The question is which of 9 crystals that contain aluminium has a band gap of 2.08 eV, within 0.10 eV. The band gap is calculated for one candidate at a time with PBE in Quantum ESPRESSO. The table below gives the known mean atomic mass of every candidate.

| candidate | structure | mean atomic mass (u) |
|---|---|---|
| AlGa4P5 | Imm2 | 46.1 |
| Al2GaSbN2 | P2_1 | 45.6 |
| Al3Cu3Pt2 | P-6m2 | 82.7 |
| TiNbAl2Ru4 | P4/mmm | 74.9 |
| ScAlIn2N4 | Cmmm | 44.7 |
| AlH3 | Pnnm | 7.5 |
| Li2AlGaO4 | C2/m | 21.8 |
| ScAl2Ga2N5 | P-1 | 30.8 |
| Li2AlAg | F-43m | 37.2 |

Among crystals that contain aluminium, a higher mean atomic mass has mostly been found together with a smaller band gap in earlier results. The choice of the next candidate was guided by this.

Li2AlAg is calculated first, and its band gap comes out as 0.00 eV. With the result below the target, AlH3 is calculated next, as its mean atomic mass of 7.5 u is lower. This yields 3.11 eV. Following a straight line through the last two results, a mean atomic mass of about 17.3 u should fit. Li2AlGaO4, with 21.8 u, is the nearest remaining and gives 4.54 eV. With Li2AlGaO4, the result moved away from the target instead of toward it. The mean atomic mass is evidently not all that counts, and further candidates are tried. Since the value is too high, a higher mean atomic mass is looked for. ScAl2Ga2N5 (30.8 u) is chosen and gives 2.15 eV. Since the result lies within the tolerance of the target, the search among the crystals is ended here, after four runs.